Our aim is to find the pressure at which Al2O3 (R-3c) has a density of 4.06 g/cm³, within 0.01 g/cm³. To this end we carry out a series of rigid-ion Morse calculations in LAMMPS. The calculations, however, can be carried out only at 0, 2, 4 and 6 GPa, so any answer has to come from among these settings.

We begin at 6 GPa, where the calculation yields 4.15 g/cm³. So far the result is too high. Physics tells us that pressure raises the density, and following that hint we move to 2 GPa, where the value comes out at 4.09 g/cm³. The straight line through the two most recent runs crosses the target at about 0.0 GPa. Taking the closest available setting, 0 GPa, we find 4.06 g/cm³. That falls within the tolerance, so no further runs are needed, and the search is complete after three runs.